# Setting the mean nearest-neighbour distance of HfTiO4 (C2) by adjustment of the biaxial strain in the (001) plane

Calculations with UPET 0.3.1, using PET-OMat-S, are employed to determine the biaxial strain in the (001) plane at which the mean nearest-neighbour distance of HfTiO4 (C2) equals 1.941 Å to within 0.001 Å. Calculations are, however, available only at -2, -1, 0, +1 and +2 %, so the answer must be drawn from these settings alone.

Starting at 0 %, one obtains 1.949 Å. This is too high, and a single run does not show in which direction to proceed, so a second run is made at +1 %. It gives 1.944 Å. Drawing a straight line through the two most recent results, one expects the target at roughly +1.6 %. At +2 %, the nearest available setting, the value is 1.941 Å. This agrees with the target of 1.941 Å to within the tolerance, and the search ends after three runs.